### Screening crystals that contain platinum for a wanted value of Fermi velocity

The task is to pick from 9 crystals that contain platinum one whose Fermi velocity is 4.71 ×10⁵ m/s, to within 0.20 ×10⁵ m/s. I run PBEsol calculations in Quantum ESPRESSO 7.5 for one candidate after another.

From earlier calculations, the candidates have the following volumes per atom.

| candidate | structure | volume per atom (Å³) |
|---|---|---|
| Cu2AgPt | R-3m | 13.718 |
| Fe2PdPt | C2/m | 13.391 |
| PtS | zinc blende | 19.007 |
| La2AuPt | Amm2 | 25.418 |
| PtGe | wurtzite | 16.718 |
| MnFeNiPt | P4mm | 12.552 |
| PtIr | R-3m | 14.500 |
| Fe2CoPt | Cmmm | 12.243 |
| MnPtSb | half-Heusler | 19.288 |

In earlier results for crystals that contain platinum, the Fermi velocity is mostly higher when the volume per atom is larger. This tells me which candidate to try. For MnPtSb, my first candidate, I obtain 7.64 ×10⁵ m/s. To bring the value down I need a smaller volume per atom, so I calculate Fe2PdPt (13.391 Å³) and find 3.58 ×10⁵ m/s. I draw a straight line through the last two results. It meets the target at a volume per atom near 15.032 Å³, so I take PtIr, with 14.500 Å³, and get 4.91 ×10⁵ m/s. The result is within the tolerance, so this is the crystal I wanted.